The aim is to find, among 14 crystals of four elements, a crystal with an elastic constant C11 of 242.94 GPa, allowing 10.00 GPa. Calculations with PET-OMat-S+D3(BJ) in UPET are done for one candidate after another.

For each candidate, the table below lists the volume per atom obtained in earlier calculations.

\begin{tabular}{lrr}
\hline
candidate & structure & volume per atom (Å³) \\
\hline
Ga4InAs4P & I-4 & 23.343 \\
CsRbMnH6 & F-43m & 18.332 \\
Zn3BeSeS3 & R3m & 18.695 \\
ZrVSnS6 & P3m1 & 20.383 \\
Cd3HgSeS3 & P3m1 & 26.235 \\
Ga2CdSiAs4 & I-42m & 23.428 \\
Al4SeC2S & I-4 & 15.687 \\
ZrHfSnS6 & P3m1 & 21.980 \\
Ga8Te2SeS5 & P3m1 & 23.802 \\
K3Cr2CuO8 & P-3m1 & 14.632 \\
Sc2Al2InN5 & R-3m & 10.302 \\
ZrTiCo2P2 & P-4m2 & 13.974 \\
Li2WSnO6 & R3 & 10.598 \\
Cd4TeSe2S & P-42m & 29.212 \\
\hline
\end{tabular}

The choice of candidates is guided by earlier results for crystals of four elements, in which a larger volume per atom usually came with a lower elastic constant C11. A first calculation on Ga4InAs4P yields 105.50 GPa. This is too low, so a crystal with a smaller volume per atom is chosen next: Al4SeC2S, with a volume per atom of 15.687 Å³. It gives 174.20 GPa. As the value is too low, the next candidate should have a smaller volume per atom. For Li2WSnO6, with 10.598 Å³, the calculation gives 239.72 GPa. That crystal meets the target within the tolerance, so the search concludes here, having taken three runs.